This brief records a search for the strain along [001] under uniaxial stress that brings the volume per atom of Ga3As2P (Cm) to 22.638 Å³, to within 0.030 Å³, using PBE as implemented in VASP. The admissible settings are limited to -2.4, -1.2, 0, +1.2 and +2.4 %.

A first calculation is made at +2.4 %, with the result 22.989 Å³.

At this stage the result is too high. It is known that stretching a crystal usually gives it more volume. The search therefore moves to 0 %, where the value is 22.718 Å³.

A straight line through the last two runs reaches the target at about −0.7 %. The nearest available setting, −1.2 %, gives 22.588 Å³.

The results for the adjacent settings −1.2 % and 0 % enclose the target of 22.638 Å³, yet both lie outside the tolerance. The search thus ends without a match. The better of the two is −1.2 %, at 22.588 Å³. Linear interpolation between the results indicates a crossing at about −0.7 %.

For reference, every run from the preceding account is given below in the sequence in which it was made.

<table>
<tr><th>strain (%)</th><th>volume per atom (Å³)</th></tr>
<tr><td>2.4</td><td>22.989</td></tr>
<tr><td>0</td><td>22.718</td></tr>
<tr><td>−1.2</td><td>22.588</td></tr>
</table>